In this part we want to find which of 13 crystals of space group Pmmm that contain oxygen has a transverse speed of sound of 3.184 km/s, within 0.070 km/s. The transverse speed of sound is calculated for one candidate at a time with SevenNet-0 in SevenNet 0.13.0.

For each candidate, the volume per atom is known from previous calculations:

| candidate | volume per atom (Å³) |
|---|---|
| ZrSiGeSnO8 | 11.0 |
| Zr2SiSnO8 | 11.8 |
| HfTa2NbO8 | 12.3 |
| ZrGeO4 | 11.7 |
| BaSrHfNbO6 | 14.3 |
| Zr3GeO8 | 12.5 |
| ZrNbO4 | 12.8 |
| KNaTaNbO6 | 13.0 |
| HfTaNb2O8 | 12.4 |
| GeSnO4 | 11.2 |
| Hf2SiSnO8 | 11.5 |
| Ti2SiSnO8 | 10.6 |
| SiGe2SnO8 | 10.1 |

Previous results for crystals of space group Pmmm that contain oxygen suggest that the volume per atom and the transverse speed of sound tend to move in opposite directions: a larger volume per atom mostly means a lower transverse speed of sound. We let this guide our choice. The first candidate is ZrSiGeSnO8, and its transverse speed of sound comes out as 4.179 km/s. Since this is too high, the next candidate should have a larger volume per atom. We chose ZrNbO4 (12.8 Å³) and got 3.302 km/s. A linear estimate based on the last two results gives a volume per atom of about 13.0 Å³. Of the remaining crystals, KNaTaNbO6 is closest at 13.0 Å³, and its result is 4.262 km/s. With KNaTaNbO6 the value moved the wrong way, even though the rule of thumb said otherwise. The volume per atom alone does not settle it, so we went on. Since the value is too high, the next candidate should have a larger volume per atom. BaSrHfNbO6, with 14.3 Å³, gives 3.213 km/s. Since this is within the tolerance of the target, we can stop here.